The aim of this part is to find the strain along [001] under uniaxial stress at which the volume per atom of CaMgSi (Pnma) reaches 22.15 Å³, to within 0.02 Å³, using PET-OMat-S+D3(BJ) calculations in UPET. Only the settings 0, +0.8, +1.6 and +2.4 % were available for the runs.

A first run was made at 0 % and gave 21.84 Å³. Physics gives a clear hint here: stretching a crystal usually gives it more volume. With the value too low, the next setting to try was +0.8 %, and it produced 21.94 Å³. The last two runs give a straight line that meets the target at roughly +2.48 %, and the run at the closest available setting, +2.4 %, gives 22.14 Å³. This is close enough to the target of 22.15 Å³, so the search ended after three runs.